# Which of the crystals of space group Cmmm has the formation energy we need

Which of these 9 crystals of space group Cmmm has a formation energy of -0.670 eV/atom, to within 0.070 eV/atom? We work through them one at a time with SevenNet-0 in SevenNet 0.13.0. From earlier calculations we already know the mean nearest-neighbour distance of every candidate. Here they are:

```
candidate,mean nearest-neighbour distance (Å)
Na2AgF4,2.17
MnFe7Pt8,2.63
WMo3,2.73
SiTeO4,1.86
ZrHf3N4,2.26
Ge3SnS4,2.73
NbMo,2.79
Ta2O5,1.95
Al4NiAgIr2,2.61
```

Earlier results tell us that for crystals of space group Cmmm, the formation energy is mostly higher when the mean nearest-neighbour distance is larger. That guides the choice here.

First up is MnFe7Pt8, with a result of -0.182 eV/atom. To bring the value down we choose a smaller mean nearest-neighbour distance: Al4NiAgIr2 has 2.61 Å and gives -0.676 eV/atom. That is within the tolerance, so this is the crystal we were looking for.